Which of 12 crystals that contain oxygen has a mean nearest-neighbour distance of 2.005 Å, within 0.030 Å? We calculate the mean nearest-neighbour distance for one candidate at a time with optB88-vdW in VASP 6.6.1.

For every candidate we already know the mean atomic mass, given in the following table.

<table>
<tr><th>candidate</th><th>structure</th><th>mean atomic mass (u)</th></tr>
<tr><td>BaTiO3</td><td>Amm2</td><td>47</td></tr>
<tr><td>V2O5</td><td>P2_1/m</td><td>26</td></tr>
<tr><td>BaSrZn2O4</td><td>Amm2</td><td>52</td></tr>
<tr><td>LiNb2AgO6</td><td>R3</td><td>40</td></tr>
<tr><td>CoNiO3</td><td>R-3</td><td>33</td></tr>
<tr><td>ZrHfSO</td><td>P-6m2</td><td>79</td></tr>
<tr><td>NaLiNb2O6</td><td>R3</td><td>31</td></tr>
<tr><td>CdHgO2</td><td>P4/mmm</td><td>86</td></tr>
<tr><td>Al2O3</td><td>R-3c</td><td>20</td></tr>
<tr><td>GaAgO2</td><td>R-3m</td><td>52</td></tr>
<tr><td>YPO4</td><td>I4_1/amd</td><td>31</td></tr>
<tr><td>PbSeO</td><td>P2_13</td><td>101</td></tr>
</table>

Previous results for crystals that contain oxygen point to a simple trend, in which those with a higher mean atomic mass mostly also have a larger mean nearest-neighbour distance. The choice of candidates follows this trend.

CdHgO2 goes first, with a mean nearest-neighbour distance of 2.416 Å. Too high, so we move to a lower mean atomic mass and try BaSrZn2O4 (52 u). Its result is 2.162 Å. That is too high, so next comes a crystal with a lower mean atomic mass: LiNb2AgO6, whose mean atomic mass is 40 u. It gives 1.985 Å. Its value matches the target of 2.005 Å within the tolerance, so this is the crystal the search was meant to find.